Of 10 crystals that contain gallium, one is sought whose shear modulus comes to 45.1 GPa, within 1.0 GPa. Each candidate is calculated in turn with MACE-MPA-0 in MACE 0.3.16. From earlier calculations, the candidates have the following values of formation energy:

```
candidate	structure	formation energy (eV/atom)
Al5Ga3Au4	P-43m	-0.35
GaTlCu2S4	I-42m	-0.41
Li4AlGa3O8	C2	-2.33
GaIn3As4	P-43m	-0.26
GaIn3Sb4	Pmm2	-0.13
AlGaCu2O4	P-3m1	-1.83
AlGaIn2Cd2O8	R3m	-1.84
Al2Ga4SbAs2P3	Cm	-0.39
GaIn3Sb3P	Pm	-0.13
Al2GaP2N	P3m1	-0.59
```

The search is guided by a trend seen in earlier results for crystals that contain gallium: where the formation energy is higher, the shear modulus is mostly lower.

For the first candidate, Al2Ga4SbAs2P3, the shear modulus comes out as 36.0 GPa. Since the value lies below the target, Al2GaP2N is chosen next for its lower formation energy of -0.59 eV/atom. It yields 45.5 GPa. This is the crystal that was looked for, and the search stops here.